We seek the pressure at which CoSe (NiAs type) has a mean nearest-neighbour distance of 2.399 Å, within 0.002 Å. The calculations use PBEsol in GPAW. The available settings are 0, 2, 4 and 8 GPa. No others can be used.

First run: at 0 GPa, the value is 2.418 Å. The value so far is too high. We know that pressure usually brings the atoms closer together. The next setting is therefore 2 GPa. It gives 2.408 Å.

A straight line through the last two runs reaches the target at about 3.8 GPa. The nearest available setting is 4 GPa. It gives 2.399 Å. The target of 2.399 Å is met within the tolerance. The search stops here.